Dependence of the volume per atom of Ge2C3 (R3m) on pressure

A search was made for the pressure that brought the volume per atom of Ge2C3 (R3m) to 10.96 Å³, within 0.04 Å³, using calculations with rVV10 in Quantum ESPRESSO 7.5. No settings other than 0, 2, 4, 6 and 8 GPa could be used for the runs.

Starting at 0 GPa, the calculation gave a value of 11.66 Å³. The current value was too high, and because pressure lowers the volume per atom, the search turned to the side this implied. At 4 GPa the result was 11.16 Å³. A linear estimate from the last two runs placed the target near 5.6 GPa. The run was made at the closest available setting, 6 GPa, and gave 10.99 Å³. As this was within the tolerance, the search stopped at that point.